## Searching crystals that contain lanthanum for a target formation energy

Goal: among 15 crystals that contain lanthanum, one with a formation energy of −2.961 eV/atom, within 0.100 eV/atom. Candidates run one by one with MACE-MPA-0 in MACE. The table gives the volume per atom of each candidate, taken from earlier calculations.

| candidate | structure | volume per atom (Å³) |
|---|---|---|
| LaSc2TiO6 | I-42m | 12.276 |
| LaFePtSn2 | I-4m2 | 22.562 |
| La2LuInO6 | R3 | 15.542 |
| LaZnTl | P6_3/mmc | 25.790 |
| LaTlSe2 | R-3m | 33.067 |
| La2AlBiO6 | P-6m2 | 16.039 |
| LaScTa2O8 | I-4 | 12.864 |
| La3Sb2S | P-3m1 | 31.702 |
| LaLuY2O6 | P3m1 | 14.222 |
| LaScIn2O6 | P-6m2 | 15.089 |
| La3ReO8 | Cmcm | 14.397 |
| LaYIn2O6 | P3m1 | 14.004 |
| La2CoNiS6 | R-3 | 18.758 |
| La2ReO5 | P4/n | 14.937 |
| LaGdRu6Sn4 | P6/mmm | 19.958 |

Earlier results for crystals that contain lanthanum show that those with a larger volume per atom mostly have a higher formation energy. This guides the choice.

Start with LaGdRu6Sn4. Its formation energy is −0.154 eV/atom. This is too high, so a crystal with a smaller volume per atom is taken next: LaSc2TiO6, whose volume per atom is 12.276 Å³. It gives −3.244 eV/atom. The last two results, joined by a straight line, reach the target at a volume per atom of approximately 12.980 Å³. The next candidate is therefore LaScTa2O8 (12.864 Å³), giving −3.302 eV/atom. Against the rule of thumb, LaScTa2O8 lies further from the target. Volume per atom is not the whole story. Continuing. Result too low. Next candidate La2ReO5, volume per atom 14.937 Å³, larger than before. Result −2.993 eV/atom. It is within tolerance, so this is the crystal sought.